This section looks for the biaxial strain in the (001) plane that gives InCuF4 (C2/m) a maximum zone-centre phonon frequency without LO shift of 446.23 cm⁻¹, allowing a tolerance of 0.50 cm⁻¹. The calculations were carried out with PBEsol in VASP. For this part of the report, the only settings that could be modelled were -2.4, -1.6, -0.8 and 0 %.

The search began with a run at 0 %, giving 454.09 cm⁻¹. The first run used the setting at one end of the available range, and the value it gave was too high. This meant that only the settings on one side of it were left to try, so the next run used -1.6 %, which gave 446.40 cm⁻¹. This is within the tolerance, so the search ended here.